# Biaxial strain in the (0001) plane required for a target maximum zone-centre phonon frequency without LO shift in GaInO3 (R3c)

A target maximum zone-centre phonon frequency without LO shift of 642.80 cm⁻¹, with a tolerance of 2.00 cm⁻¹, is set for GaInO3 (R3c). The required biaxial strain in the (0001) plane is located by calculations with PBEsol in the unnamed plane-wave code. Runs are restricted to -0.8, 0, +0.8 and +1.6 %.

The first run, at 0 %, gives 631.83 cm⁻¹.

This is too low, and one run does not show which way to go, so a second run is made at +1.6 %. It gives 610.79 cm⁻¹.

By linear estimate, the target should be reached at about -0.83 %. The next run is therefore made at -0.8 %, which gives 642.42 cm⁻¹.

The tolerance is met, and the search is concluded after three runs.